Screening crystals that contain iridium for a target density

Task: find which of 15 crystals that contain iridium has a density of 14.6 g/cm³, within 0.3 g/cm³. Density is calculated one candidate at a time with PET-OMat-S in UPET 0.3.1. Each candidate's mean atomic mass is known in advance:

| candidate | mean atomic mass (u) |
|---|---|
| Ag2RhIr (P3m1) | 127.72 |
| CrFeIr4Ge2 (R-3m) | 127.75 |
| DyIr3B2 (P6/mmm) | 126.80 |
| Li2IrOsO6 (R-3) | 49.23 |
| TaIr2RuO8 (Cmm2) | 66.20 |
| CaHfZnIr (F-43m) | 119.04 |
| IrWO5 (Amm2) | 65.15 |
| Na2IrO3 (C2/m) | 47.70 |
| Cu2AgIr (P2/m) | 106.80 |
| Ir3RuSi8 (Cmmm) | 75.20 |
| Al3Cu2Ir (Cmmm) | 66.71 |
| NbIr (P4/mmm) | 142.56 |
| LaIr2Si2 (P4/nmm) | 115.90 |
| Fe2NiIr (P4/mmm) | 90.65 |
| Al6CoIr3 (P3m1) | 79.75 |

Earlier results for crystals that contain iridium mostly pair a higher mean atomic mass with a higher density. The next candidate is chosen on that basis.

First run: LaIr2Si2, giving 10.8 g/cm³. The result is below target. Next is NbIr, with a higher mean atomic mass of 142.56 u, giving 14.6 g/cm³. The result lies within the tolerance, so the search stops at this crystal.